Which strain along [0001] under uniaxial stress gives LaYAl2O6 (R32) a transverse strain of 0.417 %, within 0.040 %? Runs with SevenNet-0 in SevenNet 0.13.0 settle the question. Calculations are available only at the following settings: -2, -1, +1 and +2 %.

The run at +1 % comes first and gives -0.202 %. The value so far is too low. Since a crystal that is stretched in one direction usually shrinks across it, the next run uses -1 %, which gives 0.205 %.

A straight line through the last two runs reaches the target at about -2.0 %. The nearest available setting, -2 %, gives 0.412 %. The target of 0.417 % is thus met within the tolerance, and the search stops here.